In this example we wanted to know at which pressure the lattice parameter c of CoRuSi4 (R-3m) reached 38.77 Å, within 0.04 Å. We answered this with PBEsol calculations in Quantum ESPRESSO. We restricted ourselves to 0, 4, 8 and 16 GPa, because no calculations could be carried out at any other setting.

The first run, at 0 GPa, gave 39.57 Å.

At this point the value was too high. We knew that pressure usually shortens the lattice parameters, so we chose 4 GPa as the next setting, on the side that this pointed to. It gave 39.36 Å.

A straight line through the last two runs reached the target at about 15.2 GPa. The nearest setting available was 16 GPa, which gave 38.80 Å.

This was within the tolerance, so the search stopped here.